An electron affinity of 3.893 eV, within 0.050 eV, is sought among 12 films that contain arsenic. The electron affinity of each candidate is obtained separately from a PBE calculation in Quantum ESPRESSO 7.5. For each candidate the band gap is already known from earlier calculations, and these values are collected in the following table.

```
candidate         crystal structure   film  band gap (eV)
AlGa4As5(11-20)                 R3m  6.1 Å            0.3
Ca4AsPI2(010)                  C2/m  6.5 Å            0.7
HgGeAsN(11-20)                 P3m1  3.9 Å            1.6
Ga2In3As2P3(100)               Imm2  4.1 Å            1.2
GaIn2As3(11-20)                P3m1  4.3 Å            1.5
In5As2P3(11-20)                 R3m  6.4 Å            0.7
Ga2InAsP2(100)                 Imm2  4.0 Å            1.8
In2AsP(11-20)                   R3m  4.3 Å            1.7
AlIn2As2P(010)                   Cm  6.3 Å            0.6
Ga4As3P(11-20)                  R3m  6.0 Å            0.4
Ga5Sb4As(100)                 I-4m2  4.3 Å            0.7
Al2GaAs2N(100)                 Imm2  7.6 Å            1.3
```

For films that contain arsenic, earlier calculations indicate that where the band gap is larger, the electron affinity is mostly smaller. This trend steers the search.

First to be calculated is Ga2InAsP2(100), which comes out at 3.597 eV. The value is too low, which points to a smaller band gap. The next choice, GaIn2As3(11-20) at 1.5 eV, yields 3.658 eV. The last two results, taken on a straight line, point to a band gap of about 0.3 eV, so AlGa4As5(11-20) is chosen, whose band gap of 0.3 eV is closest among those left. It gives 4.726 eV. By a linear estimate from the last two results, the target corresponds to a band gap near 1.2 eV. The closest remaining candidate is Ga2In3As2P3(100) (1.2 eV), which yields 3.917 eV. This result lies within the tolerance, and the crystal is the one sought.